A value of the biaxial strain in the (0001) plane is looked for at which the volume per atom of Zr3Al3C5 (P6_3/mmc) lies within 0.03 Å³ of 11.99 Å³. The calculations are done in the unnamed plane-wave code with r2SCAN. For this question, the settings at which runs can be carried out are -1, 0, +1 and +2 %, and no others.

First, the calculation is run at +2 %, giving 12.57 Å³. The result obtained so far is too high. This can be corrected by using the fact that stretching a crystal usually gives it more volume. On that basis +1 % is chosen, giving 12.38 Å³. If a straight line is drawn through the last two results, the target is reached at about −1.1 %. The run is made at the nearest available setting, −1 %, and gives 12.01 Å³. This is within the tolerance, so the search is complete.